This part searches for a value of the biaxial strain in the (0001) plane that brings the minimum direct gap of HfSiC2 (R3m) to 1.013 eV. Results within 0.010 eV count as a match. The method is PBEsol, and the program is Quantum ESPRESSO. The set of possible settings is -3, -1.5, 0, +1.5 and +3 %, and no others can be run.

I started at 0 %. This gives 0.954 eV. The result is below the target. With only one run, the direction is not yet known. A second run at +3 % gives 1.063 eV. The last two runs define a straight line. This line reaches the target at roughly +1.6 %. The run at the nearest setting, +1.5 %, gives 1.009 eV. This result is within the tolerance of the target. The search ends here.